The aim here is to find the biaxial strain in the (100) plane at which the mean nearest-neighbour distance of SiSn3 (P-4m2) comes to 2.67 Å, within 0.01 Å. Each step is a PBE calculation run in GPAW 26.7.0. Since calculations could be done at -4.5, -3, -1.5 and 0 % only, the question must be answered among these values.

The search opens with a run at 0 %, which gives 2.71 Å. The value so far is too high. Since stretching a crystal usually moves its atoms apart, the next setting to try is −1.5 %, which gives 2.69 Å. Drawing a straight line through the last two results, we expect the target near −3.0 %. We therefore run at −3 %, the closest available setting, and obtain 2.67 Å. That is close enough to 2.67 Å, and the search stops after three runs.

The following table summarises each run in turn, from first to last.

```
strain (%)  mean nearest-neighbour distance (Å)
0                                          2.71
−1.5                                       2.69
−3                                         2.67
```